Among 15 crystals that contain silicon, a crystal with a formation energy of -2.867 eV/atom is sought, with a tolerance of 0.100 eV/atom. Each candidate is calculated in turn, using PBE in Quantum ESPRESSO.

For each candidate, the mean nearest-neighbour distance is available from earlier calculations. The table that follows gives these values.

| candidate | mean nearest-neighbour distance (Å) |
|---|---|
| VW2Si5Ge (I4mm) | 2.60 |
| SiO2 (P4_12_12) | 1.63 |
| SiGe (NiAs type) | 2.64 |
| NiPdSi2 (Pmc2_1) | 2.35 |
| SiC (P6_3mc) | 1.89 |
| ZrSi2Ge3 (P3m1) | 2.47 |
| Si2Ge (I-4m2) | 2.40 |
| Ni3RuSi8 (Pm-3m) | 2.37 |
| VSi (rock salt) | 2.44 |
| ZrNiMoSi2 (I-4m2) | 2.49 |
| ZnNi3Si (Pm-3m) | 2.27 |
| HfTiSiGeO8 (I-4m2) | 1.76 |
| BaIn4Si3 (P4/mmm) | 2.87 |
| CoNiRuSi6 (Imm2) | 2.34 |
| Co3NiSi8 (Pmmm) | 2.31 |

For crystals that contain silicon, earlier results link mean nearest-neighbour distance and formation energy. Those with a larger mean nearest-neighbour distance mostly have a higher formation energy. This relation guides the choice.

The first candidate, ZnNi3Si, gives 0.287 eV/atom. The result is above the target. The next candidate, SiO2, has a smaller mean nearest-neighbour distance of 1.63 Å and gives -2.800 eV/atom. With this result, the target of -2.867 eV/atom is met within the tolerance. The crystal sought has thus been found.